Calculations with r2SCAN in VASP are used to find the strain along [001] under uniaxial stress that brings the band gap of BaZrN2 (P4/nmm) to 1.488 eV within 0.005 eV. Only the following settings can be evaluated: -1.5, 0, +1.5 and +3 %.

The starting point is -1.5 %. The result there is 1.421 eV.

The first run used the setting at one end of the available range, and its result was too low. Only settings on one side therefore remain, and the next run uses 0 %. It gives 1.453 eV.

A linear estimate from the last two runs places the target near +1.6 %. The run is therefore made at +1.5 %, the closest available setting, and gives 1.487 eV.

The result agrees with the target of 1.488 eV within the tolerance, so no further runs are needed.